Sought is a crystal among 11 crystals of space group C2/m whose band gap on the k-point mesh is 3.5 eV (within 0.1 eV). Candidates are calculated one after the other with PBE+U, using VASP. Zero stands for any gap under 0.1 eV.

For reference, formation energy is listed below for all candidates, taken from calculations made earlier.

| candidate | formation energy (eV/atom) |
|---|---|
| Na2Co2SeO6 | -1.487 |
| VMn3Cu4O8 | -1.476 |
| LiCr2Te2O10 | -1.595 |
| Ca2Mn3O8 | -2.429 |
| Ba2Mn3F10 | -3.446 |
| LuV4Ag3O12 | -2.056 |
| SrEu4Se5 | -2.278 |
| MnFe4O8 | -1.511 |
| Cr4Cd2O9F2 | -1.924 |
| Li2CrO2F | -2.671 |
| Zn2Cr3FeO8 | -2.140 |

Previous calculations on crystals of space group C2/m mostly show a smaller band gap on the k-point mesh for those with a higher formation energy. The search was guided accordingly.

The first candidate is Na2Co2SeO6, for which 1.3 eV is obtained. Too low a value is found, so the search moves to a lower formation energy. For Ca2Mn3O8, with -2.429 eV/atom, 1.5 eV is obtained. The result is below the target. Ba2Mn3F10, whose formation energy is lower (-3.446 eV/atom), is calculated next, and 3.9 eV is obtained. The value lies above the target, and a candidate with a higher formation energy is taken: Li2CrO2F (-2.671 eV/atom), which gives 3.5 eV. With this, the sought crystal is found, and no further candidates were calculated.